Calculations with r2SCAN+rVV10 in the unnamed code are used to identify the share of Al replaced by In that brings the lattice parameter c of AlFeCo2 (Heusler) to 5.7562 Å, within 0.0100 Å. Calculations can be performed only at the following settings: 0, 33.3, 66.7 and 100 %.

The first run, at 100 %, gives 5.9223 Å. A result above the target at the outermost setting leaves only one direction open for the search. The calculation proceeds to 33.3 %, which gives 5.7621 Å. The value falls within the accepted tolerance, which brings the search to an end after two runs.